For In3Ni2 (P-3m1), I searched for the biaxial strain in the (11-20) plane that gives a density of 8.799 g/cm³ within 0.007 g/cm³, using PBEsol in VASP. There are no runs outside 0, +0.5, +1 and +1.5 %, so intermediate settings cannot be checked.

First run, at +1.5 %: 8.702 g/cm³. The last value is too low, and stretching a crystal usually lowers its density. The next setting is therefore +0.5 %, with a result of 8.798 g/cm³. That is close enough to 8.799 g/cm³ to be within the tolerance, so no further runs are needed.